On finding a specified longitudinal speed of sound among crystals that contain nickel

This section searches 15 crystals that contain nickel for a longitudinal speed of sound of 4.6 km/s within 0.1 km/s, calculating one candidate at a time with MACE-MPA-0 in MACE.

Known values of the mean atomic mass for the candidates are as follows.

```
candidate     structure  mean atomic mass (u)
ZrHfCoNi3Si4         P2                  61.7
Ni3Ag3Sn2         P-4m2                  92.1
Ni3Cu3Sn2          Amm2                  75.5
Ni6AsP2             P-6                  54.3
TiAl8CoNi4         P2/m                  39.8
NiCu3Ir2          P-3m1                 105.6
AlNiCu2            P3m1                  53.2
Ni3Pd2             C2/m                  77.8
Al2CoNi3           P4mm                  48.2
Ni4SiSn3             Pm                  77.4
NiSiBi2O6            R3                  60.1
Ti3Al2Ni2Cu3       Amm2                  50.6
Fe4Co3Ni           Cmmm                  57.4
ZrNi2Sn        P6_3/mmc                  81.8
Fe3Ni2             C2/m                  57.0
```

Earlier results for crystals that contain nickel show that those with a higher mean atomic mass mostly have a lower longitudinal speed of sound. This guides the choice of the next candidate.

Starting with Ni3Ag3Sn2, one obtains 3.9 km/s.

The value lies below the target. Choosing a lower mean atomic mass, the next candidate is Ni3Cu3Sn2 at 75.5 u, giving 4.6 km/s.

The crystal thus meets the target of 4.6 km/s, and no further candidate is examined.